### A beginner's guide to choosing among crystals that contain titanium by formation energy

The task is to pick, from 14 crystals that contain titanium, the one whose formation energy is −2.1967 eV/atom within 0.1000 eV/atom. We work through the candidates one by one, using LDA in GPAW 26.7.0. The following table collects the mean nearest-neighbour distance of each candidate from earlier calculations.

| candidate | structure | mean nearest-neighbour distance (Å) |
|---|---|---|
| TiCu3 | Fm-3m | 2.4978 |
| TiTaRh6 | Fm-3m | 2.6881 |
| TiSiSe | P4/nmm | 2.5521 |
| Zr2TiN3 | I4/mmm | 2.1543 |
| TiO2 | P6_222 | 1.7938 |
| TiC | rock salt | 2.1322 |
| SrTiO3 | P4mm | 2.0838 |
| TiTaRuW | F-43m | 2.6849 |
| HfTiO4 | Cmmm | 1.9671 |
| TiPtGe | half-Heusler | 2.5428 |
| Ti2AlGa | Pmm2 | 2.7478 |
| Ti2RuMo | Heusler | 2.6460 |
| BaCaTi2O6 | P4/mmm | 2.0800 |
| Ti3Co3Si2Ge | P-6 | 2.3767 |

Earlier results tell us something helpful about crystals that contain titanium: those with a larger mean nearest-neighbour distance mostly have a higher formation energy. We let this guide the search.

1. We start with Ti2RuMo. The calculation gives −0.3999 eV/atom.
2. To bring the value down toward the target, we try Zr2TiN3, with a smaller mean nearest-neighbour distance of 2.1543 Å. The result is −2.1325 eV/atom.

This lies within the tolerance, so the search ends with this crystal.